# Biaxial strain in the (11-20) plane as a means to set the mean nearest-neighbour distance of HfNi2Sb (P6_3/mmc)

The aim here is to find the biaxial strain in the (11-20) plane that gives HfNi2Sb (P6_3/mmc) a mean nearest-neighbour distance of 2.5683 Å, within 0.0020 Å. All runs use PBE, in VASP 6.6.1. The available runs are limited to -1.5, 0, +1.5 and +3 %.

A first run is made at +3 %. The result is 2.5993 Å. The next run uses 0 % and gives 2.5911 Å. This choice follows from the last result, which was too high, and from the fact that stretching a crystal usually moves its atoms apart. The result moved the right way, not far enough. The search goes on to −1.5 %, which gives 2.5669 Å. That is within the tolerance, so no further run is needed. Interpolation between the runs puts the exact value of 2.5683 Å at about −1.41 %.